**Adjusting strain along [110] under uniaxial stress to reach a target band gap for SiO2 (P4_12_12)**

The task is to find the strain along [110] under uniaxial stress at which SiO2 (P4_12_12) has a band gap of 7.298 eV, to within 0.005 eV. I use HSE06@PBE in GPAW 26.7.0 for the runs. The geometries come from a prior relaxation carried out with PBE. Runs are possible at -2, -1, 0, +1 and +2 %, and at no settings outside this list.

At 0 %, the first calculation yields 7.326 eV. Since the result is too high and one point does not show the direction, I add a run at -1 %. It yields 7.347 eV. The straight line through the last two results crosses the target at about +1.3 %. At the nearest setting, +1 %, I get 7.300 eV. With that, the target is met and no further runs are needed.